A target density among crystals of space group R3m that contain arsenic

Using PBEsol in VASP 6.6.1, I calculate the density of one candidate at a time until one of 12 crystals of space group R3m that contain arsenic reaches 5.36 g/cm³, within 0.10 g/cm³. The following list shows the mean atomic mass of all candidates, which is available before the search begins.

\begin{tabular}{lr}
\hline
candidate & mean atomic mass (u) \\
\hline
Al2Ga5Sb4As3 & 79.6 \\
SiPbAs2 & 96.3 \\
Al2Ga3Sb2As3 & 73.1 \\
ZnInAsTe & 95.7 \\
In4Sb3As & 112.4 \\
AlIn4Sb2As3 & 95.5 \\
Ga2In5As6P & 85.3 \\
InCdAsS & 83.6 \\
Al3GaAsP3 & 39.8 \\
Al5As3P2 & 42.2 \\
Al4GaSb2As3 & 64.6 \\
AlGa3TlAs5 & 81.5 \\
\hline
\end{tabular}

Earlier results on crystals of space group R3m that contain arsenic link a higher mean atomic mass to a higher density in most cases, and I rely on that when picking candidates. First I calculate InCdAsS, which gives 5.22 g/cm³. To bring the value up, I go to a crystal with a higher mean atomic mass: Ga2In5As6P (85.3 u). It gives 5.40 g/cm³. With this crystal I have found the one with 5.36 g/cm³, after two runs in all.